The question was at which biaxial strain in its plane the mean nearest-neighbour distance of WMoSe4 (single layer) reached 2.573 Å, within 0.003 Å. It was answered with Stillinger-Weber calculations in LAMMPS 22 Jul 2025. Runs were available for 0, +1.5, +3 and +4.5 %, and only for these.

At 0 %, the starting point, the result was 2.517 Å. The value so far was too low. Because stretching a crystal usually moves its atoms apart, the next run used +1.5 %, which gave 2.537 Å. From the last two runs, a linear estimate placed the target near +4.2 %. Since +4.5 % was the closest available setting, it was used, giving 2.575 Å. The result lay within the tolerance of the target, so no further runs were made.

The following table records every run in the order it was made.

```
strain (%)	mean nearest-neighbour distance (Å)
0	2.517
1.5	2.537
4.5	2.575
```